We search 11 crystals of three elements for a mean nearest-neighbour distance of 2.979 Å, within 0.020 Å. Candidates are calculated one by one with optB88-vdW in SIESTA. The mean atomic mass of every candidate is known in advance. It is listed below.

| candidate | structure | mean atomic mass (u) |
|---|---|---|
| Zn4TeSe3 | R3m | 78 |
| Pb2SeS | R-3m | 131 |
| Mg3ZnS4 | P-43m | 33 |
| AgBiCl4 | C2/m | 76 |
| Al2CuIr | Heusler | 77 |
| YNiBi | half-Heusler | 119 |
| As4SeS | P-3m1 | 68 |
| V6CoNi | Pm-3 | 53 |
| Ni2AgSn | Heusler | 86 |
| Ni2PdSn | Heusler | 86 |
| SbTeI | P2_1/c | 125 |

Among crystals of three elements, those with a higher mean atomic mass mostly have a larger mean nearest-neighbour distance, according to earlier results. The search follows this.

The first candidate is Pb2SeS. Its mean nearest-neighbour distance comes out as 3.042 Å. We need to come down, so we choose SbTeI, whose mean atomic mass is lower, at 125 u. This gives 2.983 Å. So this crystal is the one. The search took two runs.